This page records a search for the biaxial strain in the (0001) plane that gives ZnSe (wurtzite) a volume per atom of 23.348 Å³, within 0.050 Å³. All runs were made with PBEsol in VASP 6.6.1. Only the settings 0, +1, +2 and +3 % can be used for the runs.

The first run is made at 0 %, and 22.423 Å³ is obtained. Because stretching a crystal usually gives it more volume, a value that is too low indicates on which side the next setting should lie. The setting +1 % was taken and yielded 22.738 Å³. From a straight line through the last two results, the target is expected near +2.9 %. The run is made at +3 % and gives 23.366 Å³. With this, the target of 23.348 Å³ is met within the tolerance, and the search is ended.